# Selecting a crystal with a set minimum direct gap from crystals that contain selenium

Among 12 crystals that contain selenium, the workflow seeks one with a minimum direct gap within 0.06 eV of 1.51 eV, calculating the minimum direct gap with r2SCAN in VASP for one candidate at a time.

Known mean atomic mass for all candidates:

| candidate | structure | mean atomic mass (u) |
|---|---|---|
| Ca2SeS | R-3m | 47.80 |
| Mg2HgSe2S | Cmc2_1 | 73.20 |
| HgPb3Se4 | R-3m | 142.26 |
| Cd3HgSe2S2 | P3m1 | 94.99 |
| Cd5Te4Se | Imm2 | 115.14 |
| Cs5NaSe3 | P-62m | 102.72 |
| Zn2Cd3Se2S3 | Cm | 72.21 |
| MgCdSeS | Pmm2 | 61.94 |
| Zn2SeS | P-6m2 | 60.45 |
| MgPb2Se2S | P-3m1 | 104.78 |
| Cd5Te2Se2S | Imm2 | 100.73 |
| SnPb7Se4S4 | Cmmm | 125.83 |

Among crystals that contain selenium, earlier results show that a higher mean atomic mass mostly goes with a smaller minimum direct gap. This guides the choice of candidates.

The first candidate is SnPb7Se4S4, with a minimum direct gap of 0.20 eV. This is too low, so the next candidate has a lower mean atomic mass: Zn2Cd3Se2S3, with 72.21 u. It gives 1.52 eV. This crystal is the match, found after two runs.